Which of 13 films with (100) faces has a work function of 4.279 eV within 0.050 eV? Candidates calculated in turn with PBEsol using VASP. Mean nearest-neighbour distance for each candidate, from earlier calculations:

```
candidate        crystal structure    film  mean nearest-neighbour distance (Å)
W2Mo3(100)                    C2/m  19.2 Å                               2.6462
LiAg3(100)                  I4/mmm   8.0 Å                               2.7532
YNi2B2C(100)                I4/mmm   3.5 Å                               1.7972
AlFe2B2(100)                  Cmmm   5.8 Å                               1.9682
TiMoSi3Ge(100)                  C2   6.2 Å                               2.5255
BaPb(100)                     Cmcm  10.6 Å                               3.3146
Li3AlGa2O6(100)               C2/m   4.2 Å                               1.8985
In5AsP2N2(100)               I-4m2   7.9 Å                               2.3029
CoNi3(100)                  I4/mmm   3.5 Å                               2.3523
RuAsN(100)                  Pmn2_1   7.1 Å                               1.9385
Fe3Ni2Pt(100)                 C2/m  11.5 Å                               2.4471
ZrHfAl6(100)                  I4mm   8.0 Å                               2.8101
Ag2PdSn(100)                Pmn2_1   7.0 Å                               2.8054
```

Earlier results for films with (100) faces show that a larger mean nearest-neighbour distance mostly goes with a smaller work function. This guides the choice of candidates here.

Run 1, AlFe2B2(100): work function 4.830 eV.

Too high, so the search moves to a larger mean nearest-neighbour distance. CoNi3(100), with 2.3523 Å, gives 5.027 eV.

Away from the target with CoNi3(100), contrary to what mean nearest-neighbour distance suggested. Continuing the search. To bring the value down toward the target, a larger mean nearest-neighbour distance was tried: ZrHfAl6(100), at 2.8101 Å, which gave 4.314 eV.

That meets the target of 4.279 eV, so this crystal is the one looked for. Stopped after three runs.